## Locating the biaxial strain in the (0001) plane at which SiGe2Sn (P3m1) attains a prescribed volume per atom

For SiGe2Sn (P3m1), the aim is to find the biaxial strain in the (0001) plane at which the volume per atom comes to 25.808 Å³ within 0.070 Å³. Calculations with PBE, carried out in GPAW, settle the matter. Only the settings -1.6, -0.8, 0, +0.8 and +1.6 % are open to calculation, which means that the value in question has to be located within this fixed set.

The first run, at −1.6 %, gives 25.197 Å³. It is known that stretching a crystal usually gives it more volume. With the current value too low, this fixes the side on which the search must continue, and the run with −0.8 % returned 25.523 Å³.

Drawing a straight line through the last two points, one expects the target near −0.10 %. The run at 0 %, the nearest setting to this, yields 25.847 Å³. The result falls within the tolerance of the target, and the search is complete after three runs.